**Finding a crystal among films that contain lithium that has the wanted band gap**

Which of these 9 films that contain lithium has a band gap of 2.45 eV, within 0.08 eV? The band gap is calculated with PBEsol in Quantum ESPRESSO, one candidate at a time. Here is the mean nearest-neighbour distance for each candidate, taken from earlier calculations.

| candidate | crystal structure | film | mean nearest-neighbour distance (Å) |
|---|---|---|---|
| LiInO2(110) | I4_1/amd | 6.1 Å | 1.939 |
| Na2LiN3O6(010) | Imm2 | 10.3 Å | 1.520 |
| CaLiP(10-10) | P-62m | 12.0 Å | 2.675 |
| Li2AgPb(110) | F-43m | 9.4 Å | 2.761 |
| Li2SnO3(100) | Cmc2_1 | 5.0 Å | 1.896 |
| Li2CN2(100) | I4/mmm | 7.3 Å | 1.539 |
| LiZnPS4(100) | I-4 | 14.3 Å | 2.128 |
| LiAsSe2(110) | C2/m | 10.9 Å | 2.461 |
| Li2SnN2(10-11) | P-3m1 | 10.0 Å | 1.996 |

In earlier results for films that contain lithium, the ones with a larger mean nearest-neighbour distance have mostly had a smaller band gap. We use this to pick the next candidate.

1. Starting with Li2SnN2(10-11), we get 0.78 eV.
2. That is too low, so next comes a crystal with a smaller mean nearest-neighbour distance: Li2CN2(100), at 1.539 Å. It gives 3.63 eV.
3. Too high. We move to a larger mean nearest-neighbour distance and try LiInO2(110) (1.939 Å), which gives 1.77 eV.
4. Drawing a straight line through the last two points, the target should sit near a mean nearest-neighbour distance of 1.793 Å. Li2SnO3(100) is nearest among those left, with 1.896 Å, and comes out at 2.51 eV.

That fits, so the search stops with this crystal.